Screening crystals that contain barium for a chosen mean nearest-neighbour distance

The search covers 10 crystals that contain barium, looking for a mean nearest-neighbour distance of 2.7952 Å within 0.0400 Å. I calculated the mean nearest-neighbour distance for one candidate at a time, with PBEsol in VASP 6.6.1.

The table below gives the mean atomic mass of each candidate, which was known in advance.

| candidate | structure | mean atomic mass (u) |
|---|---|---|
| Ba3Sr3V2N6 | P-6 | 61.5 |
| BaSrI2F2 | P2_1/m | 86.1 |
| BaHgAs | P6_3/mmc | 137.6 |
| Ba3Ca | Cu3Au type | 113.0 |
| BaSrMgTeO6 | F-43m | 47.3 |
| Ba2ZrSnS6 | P4/mmm | 67.7 |
| BaSrLa2Cu2B2O10 | P4 | 45.1 |
| BaSrZrRuO6 | Pmmm | 51.3 |
| BaFe3O4 | Cmmm | 46.1 |
| BaMn2Al2 | I4/mmm | 60.2 |

A helpful pattern from earlier work on crystals that contain barium is that those with a higher mean atomic mass mostly have a larger mean nearest-neighbour distance. We can use that to decide which candidate to try.

The first candidate is BaSrZrRuO6, and its mean nearest-neighbour distance comes out at 2.1660 Å. Too low, so the next choice is a crystal whose mean atomic mass is higher. That is BaSrI2F2, at 86.1 u, and it comes out at 2.7142 Å. This is less than the target, which points toward a higher mean atomic mass. Ba3Ca, with 113.0 u, gives 4.2454 Å. So the search ends here with no hit. It is worth seeing how that conclusion is reached. The results and the guiding rule together say the wanted crystal should have a mean atomic mass between 86.1 u and 113.0 u, and when I checked the candidates we had not run yet, none of them fell between those values. The closest result was BaSrI2F2's, at 2.7142 Å.